This search covered 11 crystals that contain vanadium and sought a mean nearest-neighbour distance of 2.51 Å, within 0.03 Å. Each candidate was calculated individually with PBEsol using VASP. Each candidate is listed below together with its known mean atomic mass.

| candidate | mean atomic mass (u) |
|---|---|
| MgVO3 (cubic perovskite) | 24.65 |
| TaNbVC3 (I4mm) | 60.14 |
| VMnPb3O8 (R3m) | 65.81 |
| TaNb2V3N6 (Pm) | 50.30 |
| Ti4V4Mn4Fe3Co (I4mm) | 52.59 |
| Ta2V2Si4As3P (I4mm) | 69.32 |
| ZrVO4 (Pc) | 34.36 |
| VZnNi (Imm2) | 58.34 |
| V2GePb (Pmmm) | 95.43 |
| V2RuRe (Heusler) | 97.29 |
| Ti2VWO8 (C222) | 38.21 |

Among crystals that contain vanadium, a higher mean atomic mass had mostly gone with a larger mean nearest-neighbour distance in earlier results, and this was used to select the next candidate.

First, 2.01 Å was obtained for MgVO3. To raise the result, we selected TaNbVC3, whose mean atomic mass of 60.14 u was higher, and obtained 2.13 Å. Since the value fell short of the target, the next candidate was chosen with a higher mean atomic mass. The calculation for V2GePb (95.43 u) yielded 2.66 Å. This result was too high, so a crystal with a lower mean atomic mass was taken next: Ta2V2Si4As3P, with 69.32 u, gave 2.53 Å. This crystal was therefore identified as the one sought, and the search ended after four runs.